A target volume per atom among crystals of two elements

There are 10 crystals of two elements to choose from. We look for one with a volume per atom of 19.1 Å³, within 0.6 Å³, calculating one candidate at a time with PBEsol+D4 in VASP. For each candidate, the mean atomic mass is known in advance, as listed below.

| candidate | mean atomic mass (u) |
|---|---|
| Sn3Se (Cu3Au type) | 108.8 |
| InSe (R3m) | 96.9 |
| HfC (rock salt) | 95.3 |
| GeI2 (CdI2 type) | 108.8 |
| WS2 (P6_3/mmc) | 82.7 |
| In3Se (Cu3Au type) | 105.9 |
| TaSi2 (P6_422) | 79.0 |
| Ti3Al (P-6m2) | 42.6 |
| PtSe2 (CdI2 type) | 117.7 |
| TiAl (CsCl type) | 37.4 |

For crystals of two elements, previous results link the two properties. A higher mean atomic mass usually comes with a larger volume per atom. This guides the choice. Starting with HfC, we obtain 12.1 Å³. Since the value is too low, the next candidate should have a higher mean atomic mass. For PtSe2 (117.7 u), the result is 19.1 Å³. With this result the target is met within the tolerance. This crystal is the answer, and the search took two runs.